Finding the pressure that gives ZnCu2PbSe4 (I-4) a chosen density

We look for the pressure that gives ZnCu2PbSe4 (I-4) a density of 6.71 g/cm³, to within 0.03 g/cm³. Each run is a PBEsol calculation in the unnamed plane-wave code. We may pick from 0, 2, 4 and 6 GPa. No other setting can be run.

The first run, at 6 GPa, gives 6.88 g/cm³.

Here the result is too high. It is known that pressure raises the density. Following this, we try 4 GPa. It yields 6.72 g/cm³. The result matches 6.71 g/cm³ within the tolerance. We stop here.